Which of the 10 films that contain oxygen reaches an ionisation energy of 3.8 eV, within 0.2 eV? We answer this by calculating candidates one at a time with PBEsol in Quantum ESPRESSO.

Previous calculations supply the mean nearest-neighbour distance of each candidate. They are summarised in the following table.

```
candidate       crystal structure    film  mean nearest-neighbour distance (Å)
Al2Ge2O7(001)                C2/c   9.1 Å                                 1.75
HfTiO4(110)              I4_1/amd   4.8 Å                                 1.88
RbAuO2(100)                  Cmcm  11.8 Å                                 2.19
BaSrZr2O6(100)              I-42m   8.7 Å                                 2.13
LaNbO4(010)                  C2/c  17.1 Å                                 1.96
TiO2(110)                I4_1/amd   4.0 Å                                 1.82
In2CO(11-20)                P-6m2   3.9 Å                                 2.14
BaSr4O5(010)                 Immm  10.4 Å                                 2.50
SrHfO3(100)                I4/mcm   5.7 Å                                 2.08
Al2O3(001)                   C2/m  16.4 Å                                 1.78
```

Earlier results for films that contain oxygen show that those with a larger mean nearest-neighbour distance mostly have a lower ionisation energy. We use this to guide the choice of candidates.

The first candidate is Al2O3(001), and its ionisation energy comes out as 6.6 eV.

The result is above the target, which points to a crystal with a larger mean nearest-neighbour distance. Next is RbAuO2(100) (2.19 Å), giving 3.7 eV.

This crystal is the one we were looking for, so the search stops here.